Wanted is the biaxial strain in the (0001) plane at which the volume per atom of NiH2O2 (P-3m1) comes to 7.74 Å³, give or take 0.01 Å³. The answer comes from calculations with rev-vdW-DF2 in VASP. Results can be obtained at -0.75, 0, +0.75 and +1.5 % only.

The search starts at +0.75 %. The result is 7.67 Å³. So far the value is too low. It is known that stretching a crystal usually gives it more volume. This points to +1.5 % as the next setting. The result is 7.74 Å³. This is within the tolerance of the target. The search ends with two runs in total.